## On the biaxial strain in the (0001) plane at which Al2Ga3InN6 (P3m1) attains a set density

The biaxial strain in the (0001) plane is to be found at which Al2Ga3InN6 (P3m1) has a density of 5.61 g/cm³, within 0.01 g/cm³. Calculations are done with PET-OMAD-S+D3(BJ) in UPET. No settings other than -2.25, -1.5, -0.75 and 0 % are available for runs.

At 0 %, the first result is 5.55 g/cm³.

The value so far is too low. Since stretching a crystal usually lowers its density, −1.5 % was run next. It gave 5.68 g/cm³.

A straight line through the last two runs reaches the target at about −0.69 %. The nearest available setting, −0.75 %, gives 5.61 g/cm³.

This is within the tolerance of the target, and the search ends.